**Finding a crystal with a wanted static permittivity among crystals with the rutile structure**

I searched 12 crystals with the rutile structure for a static permittivity of 20.72, allowing 0.80. The calculations were made with PBE in VASP, one candidate after another. For each candidate, the band gap has been calculated previously and is given in the following table.

| candidate | band gap (eV) |
|---|---|
| SrCl2 | 5.3 |
| CdF2 | 2.9 |
| CaF2 | 6.7 |
| ZnF2 | 3.5 |
| CeO2 | 1.9 |
| HfO2 | 3.9 |
| CaCl2 | 5.3 |
| PbCl2 | 3.1 |
| MgCl2 | 4.5 |
| MgF2 | 6.9 |
| MgH2 | 3.7 |
| PbBr2 | 2.6 |

In earlier results for crystals with the rutile structure, the band gaps and static permittivities mostly move in opposite directions, a larger band gap going with a lower static permittivity. I used this when choosing among the candidates.

I began with PbBr2, whose static permittivity came out as 24.18.

That is too high, so I took a crystal with a larger band gap next: PbCl2, with a band gap of 3.1 eV. It gave 20.43.

The search can stop here, as this crystal matches the target value, 20.72.